# Finding the biaxial strain in the (0001) plane that gives Si7Ge (R-3m) its wanted density

Which biaxial strain in the (0001) plane gives Si7Ge (R-3m) a density of 2.58 g/cm³, within 0.01 g/cm³, is the question here, and calculations with HSE06 in VASP 6.6.1 settle it. We restrict the runs to 0, +0.8, +1.6 and +2.4 %, and no intermediate settings are computed.

The search starts at +2.4 %, where the result is 2.49 g/cm³. The search now has a value that is too low. Because stretching a crystal usually lowers its density, it turns to +1.6 %, and this run produces 2.52 g/cm³. A straight line through the last two runs reaches the target at about 0.00 %. The nearest available setting is 0 %, and it gives 2.58 g/cm³. This meets the target of 2.58 g/cm³ within the tolerance, so no further runs are needed.